We want the volume per atom of HgTe (zinc blende) to be 32.052 Å³, within 0.200 Å³, and vary the pressure to get there. The calculations use PBEsol in Quantum ESPRESSO. The available settings are 0, 2, 4 and 8 GPa. Runs at other values are not possible.

Starting at 0 GPa, the value comes out as 34.764 Å³. Current value: too high. Because pressure lowers the volume per atom, the search moves toward 2 GPa. Result: 33.316 Å³.

The linear estimate from the last two runs is about 3.7 GPa. The nearest setting that can be used is 4 GPa. It gives 32.169 Å³. This is within the tolerance, so the search stops here.

For reference, here are the runs described above, listed in the order they were done.

```
pressure (GPa)  volume per atom (Å³)
0                             34.764
2                             33.316
4                             32.169
```